We calculate the density of 13 crystals that contain bismuth one after another, with PBEsol in the unnamed plane-wave code, until one lands within 0.200 g/cm³ of 8.150 g/cm³.

The mean atomic mass of each candidate, known beforehand, appears below.

\begin{tabular}{lr}
\hline
candidate & mean atomic mass (u) \\
\hline
Sr2NbBiO6 (Amm2) & 57 \\
TlBiS2 (P-6m2) & 119 \\
Ga2In2Bi2SbAs (R3m) & 123 \\
Li2Mg2BiAs (P2\_1/m) & 58 \\
YBiSeO2 (Cmcm) & 82 \\
Sr2NbBiO6 (P4/mmm) & 57 \\
TaNbBi2O10 (Pm) & 61 \\
CuAuSn6Bi2 (C2) & 139 \\
Ga3InBBi5 (R3m) & 138 \\
KBiS2 (Imma) & 78 \\
SnBi (Cmce) & 164 \\
Ni2BiBr (P-4m2) & 102 \\
K3Au3Bi2 (P-6m2) & 141 \\
\hline
\end{tabular}

The choice follows a trend seen in earlier results for crystals that contain bismuth. Those with a higher mean atomic mass mostly have a higher density. The candidate SnBi goes first and gives 9.496 g/cm³. That is too high, so the next candidate has a lower mean atomic mass: Ga3InBBi5, at 138 u. It gives 7.493 g/cm³. The last two results, joined by a straight line, call for a mean atomic mass near 147 u. Among the candidates left, K3Au3Bi2 at 141 u comes nearest and gives 8.102 g/cm³. This crystal is the one the search looks for, and the search ends after three runs.